Sought: the biaxial strain in the (100) plane that brings the maximum zone-centre phonon frequency without LO shift of YScInN3 (I4mm) to 553 cm⁻¹, within 3 cm⁻¹. Each run uses PBEsol in the unnamed code. The available settings are -2, -1, 0, +1 and +2 %. No other setting can be run.

A first run at 0 % yields 577 cm⁻¹. Since the result is too high and a single run says nothing about direction, +1 % is tried next. The result is 564 cm⁻¹. The last two runs, joined by a straight line, point to about +1.8 %. At +2 %, the nearest available setting, the result is 554 cm⁻¹. That result is within the tolerance, and the search stops after three runs.